# Finding the biaxial strain in the (001) plane that gives CdSe (zinc blende) the strain normal to the plane we want

The question was at which biaxial strain in the (001) plane the strain normal to the plane of CdSe (zinc blende) reaches 1.36 %, within 0.10 %. I answered it with PBE calculations in SIESTA 5.4.2. Only -1, -0.5, +0.5 and +1 % are available as settings for these runs.

At +0.5 %, the first result was -0.76 %. With the current value too low, and given that a crystal that is stretched in a plane usually gets thinner across it, the sensible next step was -1 %. It produced 1.43 %. That was close enough, so the search ended after two runs.